Selection from crystals that contain zirconium by formation energy

This search targets a formation energy of -0.5075 eV/atom, within 0.0500 eV/atom, among 12 crystals that contain zirconium. Each candidate is calculated separately with HSE06 in the unnamed plane-wave code.

The following table gives the known mean atomic mass of every candidate.

```
candidate,structure,mean atomic mass (u)
ZrGe2O6,P-31m,36.94
ZrTa3C4,Pmmm,85.26
ZrCuGe2,P4/nmm,75.01
Zr2AlN,R-3m,55.86
ZrPt8,I4/mmm,183.54
Zr3Al3NiCu2,P-62m,60.04
ZrMnIrGe,F-43m,102.75
Zr3Al3PdIr2,P-62m,93.94
ZrTaCo4Si4,Cmmm,62.02
ZrW2MoN2,Amm2,97.14
Zr3MoSi2,Fmm2,70.97
Zr4C3O,Cmmm,52.12
```

The choice of the next candidate follows a trend seen in earlier results for crystals that contain zirconium: a higher mean atomic mass mostly accompanies a higher formation energy.

First, Zr3Al3NiCu2 is calculated, yielding -0.5631 eV/atom. Too low: the next candidate needs a higher mean atomic mass. ZrTaCo4Si4, at 62.02 u, yields -0.5136 eV/atom. No further candidates need to be examined, since this crystal meets the tolerance.